# Finding the biaxial strain in the (10-10) plane that gives HfSiO4 (P-6m2) the wanted density

Our question is this: which biaxial strain in the (10-10) plane brings the density of HfSiO4 (P-6m2) to 3.315 g/cm³, to within 0.005 g/cm³? To find out, we run calculations with r2SCAN in the unnamed plane-wave code. We can only run the calculations at the following settings: -2, -1, 0, +1 and +2 %. Values in between are not available.

At +2 %, the first calculation gives 3.224 g/cm³.

The value so far is too low. Since stretching a crystal usually lowers its density, the next run uses +1 %, and it gives 3.245 g/cm³.

A straight line through the last two runs reaches the target at about -2.3 %. The nearest setting available is -2 %, and it gives 3.316 g/cm³.

This result is within the tolerance, and we are done after three runs.